Screening of crystals of four elements for a target band gap

The search concerns which of 11 crystals of four elements has a band gap of 2.110 eV to within 0.200 eV. Candidates are evaluated one by one using HSE06@PBE in GPAW. All calculations were carried out on structures previously relaxed with r2SCAN.

Known values of the mean atomic mass are given for all candidates in the following table.

```
candidate    structure  mean atomic mass (u)
AlGa2SbAs2          Cm                    73
ZrHfSn2O6         P4mm                    60
SrHfAl2O6          R32                    42
Al5InSb2As4         Pm                    66
HfSi2SnO8           P2                    40
SrAlSnH           P3m1                    59
Zn2Cd2TeSe3         Cm                    90
MgZnSi2O6           Cm                    24
Hf2GeSnO8           P2                    56
La2LuAlO6           R3                    58
Ba3BPO7         P6_3mc                    47
```

Earlier results for crystals of four elements show that a higher mean atomic mass mostly goes with a smaller band gap, and this trend is used to guide the choice of candidates.

AlGa2SbAs2 is calculated first and gives 1.253 eV.

A lower mean atomic mass is sought next because the value is too low, and Al5InSb2As4, with a mean atomic mass of 66 u, gives 1.280 eV.

As the result is too low, La2LuAlO6 is calculated next, its mean atomic mass of 58 u being lower. It yields 6.166 eV.

Taking a straight line through the preceding two results, a mean atomic mass near 65 u is predicted. Among the remaining crystals, ZrHfSn2O6 (60 u) is nearest and yields 2.195 eV.

This result is within the tolerance, so this crystal was identified as the one sought.